### Net spin moment per atom screening across crystals of space group Pm

Calculations with PBEsol in GPAW 26.7.0, done one candidate at a time, were used to find which of 10 crystals of space group Pm has a net spin moment per atom of 0.439 μB, within 0.060 μB.

The table lists the density of states near the Fermi level for each candidate, from previous calculations.

\begin{tabular}{lr}
\hline
candidate & DOS within 0.2 eV of the Fermi level (states/eV per atom) \\
\hline
Cr2BiSb3 & 0.604 \\
Fe3Pt5 & 0.902 \\
MnFe2PtB4 & 0.563 \\
MnAl5Co2NiPt & 0.505 \\
Fe3Pd5 & 0.822 \\
Fe3Co4Pd & 0.859 \\
Fe3Ni5 & 1.008 \\
Co3Ag3Sn2 & 0.984 \\
MnFe4Co3 & 0.928 \\
CdCo3O4 & 0.750 \\
\hline
\end{tabular}

For crystals of space group Pm, previous results show a trend: higher density of states near the Fermi level, mostly larger net spin moment per atom. The choice of candidates follows it. First candidate: MnAl5Co2NiPt, with a net spin moment per atom of 0.097 μB. Too low. Moving to a higher density of states near the Fermi level, I ran Cr2BiSb3 (density of states near the Fermi level 0.604 states/eV per atom) and got 0.671 μB. From a straight-line estimate the target should lie at a density of states near the Fermi level of about 0.564 states/eV per atom. Next is MnFe2PtB4 (0.563 states/eV per atom), giving 0.437 μB. That is close enough to 0.439 μB to be within the tolerance, so this crystal is the one sought.